Finding the biaxial strain in the (110) plane that gives YTaCu2Si4 (P4mm) a chosen density

The question: at which biaxial strain in the (110) plane does the density of YTaCu2Si4 (P4mm) reach 6.613 g/cm³, within 0.010 g/cm³? Calculations with PBE in SIESTA 5.4.2 answer it. Only the settings 0, +0.8, +1.6 and +2.4 % are open to us.

At +1.6 %, the first run yields 6.461 g/cm³. At this point the value is too low. A known fact helps here: stretching a crystal usually lowers its density. It points the search toward 0 %. The value for 0 % is 6.612 g/cm³. So 0 % is the answer: it gives 6.612 g/cm³. The search used two runs.